# Finding a crystal with a chosen formation energy among crystals of space group Immm

The task is to pick, from 11 crystals of space group Immm, a crystal whose formation energy is -0.66 eV/atom, give or take 0.06 eV/atom. Each candidate is calculated in turn with PET-MAD-S 1.6, using UPET. We already know the mean atomic mass of every candidate. It is shown in the table below.

```
candidate  mean atomic mass (u)
ZrHf2C3                    80.7
GaIn2Te3                  113.7
Sc2AlN3                    26.5
Y2Sc2InN5                  45.3
Al2Sn                      57.6
Ba3Al2Si2                  74.6
GaIn2S3                    65.9
Cd2HgF6                    59.9
Sc6InN7                    34.5
GaIn2Se3                   89.4
Al2InN3                    35.1
```

Among crystals of space group Immm, a higher mean atomic mass mostly goes together with a higher formation energy, as earlier results show. This gives us a useful hint for choosing the next candidate. Our first choice is Al2Sn, and the calculation gives 0.22 eV/atom. To bring the value down, a crystal with a lower mean atomic mass is needed. Sc6InN7, with a mean atomic mass of 34.5 u, gives -1.89 eV/atom. The last two results define a straight line, and that line meets the target at a mean atomic mass of about 48.0 u. Of the remaining candidates, Y2Sc2InN5, with 45.3 u, is the best match. It gives -1.64 eV/atom. Here the search stops without a result. If we follow the rule that guided it and look at the values gathered so far, the mean atomic mass we are after should be between 45.3 u and 57.6 u. No untried candidate sits inside those bounds. Of all the crystals we computed in three runs, Al2Sn came closest, with a value of 0.22 eV/atom.